### Finding the biaxial strain in the (001) plane that gives CaCl2 (fluorite) a chosen volume per atom

We seek the biaxial strain in the (001) plane at which CaCl2 (fluorite) has a volume per atom of 25.05 Å³, within 0.06 Å³. The calculations use SevenNet-l3i5+D3(BJ) in SevenNet. The available settings are 0, +1, +2 and +3 %. No others can be used.

First run: at 0 %, the value is 24.67 Å³. The value so far is too low. We know that stretching a crystal usually gives it more volume. The next setting is therefore +2 %. It gives 25.48 Å³. The linear estimate from the last two runs is about +0.9 %. We run the nearest setting, +1 %. The result is 25.07 Å³. This matches the target of 25.05 Å³ within the tolerance. The search ends after three runs.